The task was to find the strain along [11-20] under uniaxial stress that brought the volume per atom of Li4InAgSn2 (R-3m) to 18.585 Å³, within 0.009 Å³. Calculations were done with PBE in VASP 6.6.1. The search was limited to the settings for which runs were possible, namely -1.5, -0.75, 0, +0.75 and +1.5 %.

A first run at 0 % gave 18.630 Å³. Because stretching a crystal usually gives it more volume, and the value so far was too high, we moved to −1.5 %. It gave 18.567 Å³. Following a straight line through the previous two runs to about −1.07 %, we ran at the nearest setting, −0.75 %, and obtained 18.590 Å³. It was within the tolerance, so the search stopped there.